We want the biaxial strain in the (001) plane at which Al2GaIn2Sb5 (Cm) has a volume per atom of 30.79 Å³, with a tolerance of 0.10 Å³. Each run is an rSCAN calculation in VASP. For this question, the set of allowed settings is fixed: -4.5, -3, -1.5 and 0 %.

The first run, at -1.5 %, gives 30.99 Å³.

At this point the result is too high. It is known that stretching a crystal usually gives it more volume. Applying this, the next setting is -3 %, and the run gives 30.42 Å³.

Here the search stops without success. The closest result is 30.99 Å³, from -1.5 %. It is one of two neighbouring settings, -3 % and -1.5 %, whose results lie on either side of the target of 30.79 Å³. Neither is within the tolerance. A straight line between these two results meets the target at about -2.0 %.